Objective: a minimum optical phonon frequency of 191.3 cm⁻¹ ± 3.0 cm⁻¹ for BaO2 (I4/mmm), reached by adjusting the pressure. Method: PBEsol, run in VASP. The available settings are limited to 0, 2.5, 5, 7.5 and 10 GPa, and no runs are possible in between.

Starting at 0 GPa, the result is 162.8 cm⁻¹. With 5 GPa, the next run gives 193.2 cm⁻¹. This follows from the first run, which used the outermost setting and returned a value that was too low, so only one side of the range was left to search. That meets the target of 191.3 cm⁻¹ within the set tolerance, so no further runs are needed. Exactly 191.3 cm⁻¹ would correspond to about 4.69 GPa, by interpolation between runs.